Finding a match for a specified band gap among crystals of four elements

The goal was to identify which of 11 crystals of four elements has a band gap of 0.96 eV to within 0.06 eV. For this purpose, the band gap was calculated with LDA in CP2K, one candidate after another. The following table gives, for each candidate, the mean nearest-neighbour distance known from earlier calculations.

\begin{tabular}{lr}
\hline
candidate & mean nearest-neighbour distance (Å) \\
\hline
GaSbTeSe2 (R3m) & 2.744 \\
Zr3Ti3In2C2 (P4mm) & 2.309 \\
Ga8Te2Se3S3 (P3m1) & 2.425 \\
AlSbAsP (P3m1) & 2.468 \\
In6SbAsP4 (C222) & 2.568 \\
Al2CuPSe2 (I-4m2) & 2.358 \\
Al2In2SbP3 (Amm2) & 2.445 \\
ZrTiSn2O6 (I4mm) & 1.993 \\
YScInN3 (P2/m) & 2.287 \\
InB3As2N2 (P3m1) & 1.772 \\
SiGeSn2O8 (Imm2) & 1.843 \\
\hline
\end{tabular}

Earlier results for crystals of four elements link a larger mean nearest-neighbour distance to a smaller band gap in most cases, and this tendency served as a guide in choosing among them.

The first candidate, AlSbAsP, gives a band gap of 0.00 eV. As the value lies below the target, the search continued with ZrTiSn2O6, which has a smaller mean nearest-neighbour distance of 1.993 Å and gives 1.39 eV. As the value lies above the target, the search continued with YScInN3, which has a larger mean nearest-neighbour distance of 2.287 Å and gives 1.00 eV. This crystal is therefore the one sought, and the search ended after three runs.